Question: which of these 12 crystals of four elements reaches a formation energy of -1.9241 eV/atom, within 0.0700 eV/atom? I answer it by calculating candidates one by one with SevenNet-l3i5 in SevenNet.

Here is the mean nearest-neighbour distance of each candidate as known from earlier calculations.

```
candidate    structure  mean nearest-neighbour distance (Å)
Ta2PbBi2O9      I4/mmm                                2.128
Ca2TaGaO6         I4/m                                2.080
HfSiN2O             Cc                                1.735
Mg2ZnCd3O6        P2/m                                2.121
Na2Nb2Se3O3         R3                                2.287
MgCu2SiO4        P-3m1                                1.880
CsYSn2O6         I-42m                                2.220
LaIn3B4O12         R32                                1.553
Ti2TaVSi8         C222                                2.520
MgZnSi2O6           R3                                1.832
ScNbSiGe        Pmc2_1                                2.577
TiZn2SiO6       P4/mmm                                1.944
```

Among crystals of four elements, a larger mean nearest-neighbour distance has mostly gone with a higher formation energy in earlier results, and this guides my choice.

For TiZn2SiO6, my first candidate, I obtain -1.8319 eV/atom.

The value is too high, so the next candidate is MgCu2SiO4, with a smaller mean nearest-neighbour distance of 1.880 Å. It yields -1.3883 eV/atom.

The result for MgCu2SiO4 moved away from the target, against the rule of thumb. So the mean nearest-neighbour distance is not all that counts, and I continue the search. To bring the value down I need a smaller mean nearest-neighbour distance, so I calculate LaIn3B4O12 (1.553 Å) and find -2.2998 eV/atom.

A linear estimate from the last two results gives a mean nearest-neighbour distance of about 1.688 Å. The closest remaining candidate is HfSiN2O (1.735 Å), which yields -1.8903 eV/atom.

The result is within the tolerance, so this is the crystal I wanted.